The task: find the thickness of a film with (010) faces at which GaAlAs2 (Cm) has an ionisation energy of 5.51 eV, give or take 0.01 eV. Calculations with HSE06@PBE, run in GPAW, will answer it. One detail to keep in mind is that the crystal structures were relaxed with PBEsol before these calculations were made. Before you choose, check which settings are available. The calculations exist only for 4, 6, 8 and 10.1 Å.

The first calculation, at 4 Å, gives 5.82 eV. The first run already used a setting at the end of the range, and its value came out too high. That leaves only the settings on one side of it, so the next run uses 6 Å. It gives 5.55 eV. We are moving the right way but have not arrived. A run further on, at 10.1 Å, gives 5.51 eV. Here the result matches the target of 5.51 eV within the tolerance, and the search ends.